### Screening crystals that contain gold by maximum zone-centre phonon frequency without LO shift

This search goes through 12 crystals that contain gold, calculating one maximum zone-centre phonon frequency without LO shift at a time with PET-OMAD-S in UPET 0.3.1, until one comes within 10.00 cm⁻¹ of 216.12 cm⁻¹.

The table below collects the mean nearest-neighbour distance of the candidates, taken from earlier calculations.

| candidate | structure | mean nearest-neighbour distance (Å) |
|---|---|---|
| Cu2AuSn3 | C2/m | 2.632 |
| Zr4AgAu | P4/mmm | 2.966 |
| MgAuSn | half-Heusler | 2.776 |
| BeAu | CsCl type | 2.537 |
| Li2GaAu | F-43m | 2.657 |
| Au4NCl | I-4m2 | 2.195 |
| In7Au4Sb | Amm2 | 2.824 |
| Cu2AuCl3 | P3m1 | 2.249 |
| AuRh3 | Cmmm | 2.721 |
| InAu2Bi3 | P4/mmm | 3.143 |
| AuPdSiSb | P3m1 | 2.609 |
| CaAuBi | half-Heusler | 2.962 |

We can narrow the search with a trend seen in earlier results for crystals that contain gold: those with a larger mean nearest-neighbour distance mostly have a lower maximum zone-centre phonon frequency without LO shift.

A first calculation for InAu2Bi3 gives 95.46 cm⁻¹.

Too low. The next choice is In7Au4Sb, with a smaller mean nearest-neighbour distance of 2.824 Å, and it yields 146.96 cm⁻¹.

Since the result is below the target, we look for a smaller mean nearest-neighbour distance. Cu2AuSn3, at 2.632 Å, gives 228.95 cm⁻¹.

Drawing a straight line through the previous two points, the target should be near a mean nearest-neighbour distance of 2.662 Å. The nearest remaining candidate is Li2GaAu, at 2.657 Å, which gives 399.34 cm⁻¹.

For Li2GaAu, the value moved away from the target, contrary to the rule of thumb. This shows that the mean nearest-neighbour distance does not decide everything, and we continue. Since the result is above the target, we look for a larger mean nearest-neighbour distance. MgAuSn, at 2.776 Å, gives 211.61 cm⁻¹.

Since this is close enough to 216.12 cm⁻¹, we have found the crystal and stop here after five runs.